To find an exciton binding energy of 2.38 eV within 0.07 eV among 8 crystals that contain oxygen, we calculated the candidates one at a time with G0W0+BSE in VASP 6.6.1. These calculations start from structures that were relaxed with HSE06 beforehand.

Here is the refractive index at 589 nm with excitons for each candidate, taken from earlier calculations.

| candidate | refractive index at 589 nm, with excitons |
|---|---|
| Ba2TiSnO6 (Fm-3m) | 2.29 |
| Y2O3 (P-3m1) | 2.01 |
| Na2InH4BrO4 (P4/nmm) | 1.67 |
| TiSiO4 (F-43m) | 1.54 |
| BaZrAl2O6 (R32) | 2.12 |
| Li2CO3 (P6_3/mmc) | 1.61 |
| KNbO3 (P4mm) | 2.41 |
| Ta2O5 (C2/m) | 1.95 |

Since earlier results for crystals that contain oxygen show a higher refractive index at 589 nm with excitons mostly going with a smaller exciton binding energy, the search follows that pattern when choosing candidates. We start with Ba2TiSnO6, which gives 0.74 eV. Since that is too low, we pick Na2InH4BrO4, whose refractive index at 589 nm with excitons is lower at 1.67. Its result is 1.20 eV. Too low. We move to a lower refractive index at 589 nm with excitons and try TiSiO4 (1.54), which gives 2.56 eV. The last two results, joined by a straight line, point to a refractive index at 589 nm with excitons near 1.56. Of the remaining crystals, Li2CO3 fits best (1.61). Its result is 2.42 eV. That fits, so the search stops with this crystal.